For MnFe2Ni5Pt4 (Pmm2), the transverse strain depends on the strain along [100] under uniaxial stress. The search seeks a transverse strain of 0.62 %, within 0.08 %. The calculations use UPET with PET-OMat-S. Calculations are available only at -3, -1.5, +1.5 and +3 %.

The first run, at +1.5 %, gives -0.24 %.

So far the value was too low. The search moved to -1.5 % because a crystal that is stretched in one direction usually shrinks across it. This run gave 0.59 %.

This is close enough to the target. The search took two runs in all.